# Which of the films that contain antimony has the surface energy we want

Here there are 8 films that contain antimony, and the goal is the one whose surface energy comes to 0.93 J/m², within 0.03 J/m². Each candidate is calculated separately with AM05, using SIESTA. Here is the mean nearest-neighbour distance for each candidate, taken from earlier calculations:

```
candidate        crystal structure    film  mean nearest-neighbour distance (Å)
ZnSnSb2(110)                 I-42d   6.6 Å                                2.701
Ca2SbBr(11-20)               P-6m2  10.6 Å                                3.038
Cs5Sr2Sb3(100)              I4/mmm  11.7 Å                                3.583
SbAs(11-20)                    R3m   8.1 Å                                2.703
InNi2Sb(100)                Pmn2_1   5.7 Å                                2.547
GaIn2Sb3(11-20)               P3m1   9.0 Å                                2.751
PdBiSb(001)                    P-1   6.3 Å                                2.772
NiCuSb2(10-10)               P-3m1  10.5 Å                                2.526
```

What guides the choice is a trend in earlier results for films that contain antimony: where the mean nearest-neighbour distance is larger, the surface energy is mostly lower.

We start with Cs5Sr2Sb3(100), and its surface energy comes out as 0.29 J/m².

The value is too low. The next choice is therefore PdBiSb(001), which has a smaller mean nearest-neighbour distance of 2.772 Å, and its result is 0.41 J/m².

Since that is too low, NiCuSb2(10-10), with a smaller mean nearest-neighbour distance of 2.526 Å, is next. Result: 0.95 J/m².

NiCuSb2(10-10) comes out at 0.95 J/m², which meets the target, and the search ends after three runs.